For MgSe (rock salt), the strain along [111] under uniaxial stress is sought at which the maximum zone-centre phonon frequency without LO shift equals 195 cm⁻¹ within 1 cm⁻¹. The search uses PBEsol as implemented in VASP. The set of permitted settings is limited to -4.5, -3, -1.5 and 0 %, and any run must use one of these.

The first run, at −3 %, gives 199 cm⁻¹. That is too high, but which way to go is not yet known from one run. A trial at 0 % gives 190 cm⁻¹. The last two points, joined by a straight line, meet the target at around −1.7 %. Taking the nearest available setting, −1.5 %, the result is 195 cm⁻¹. The result is within tolerance, which concludes the search.

The table below gives each of the runs described above, in the order in which they were completed.

```
strain (%)  max. phonon at Γ, no LO shift (cm⁻¹)
−3                                           199
0                                            190
−1.5                                         195
```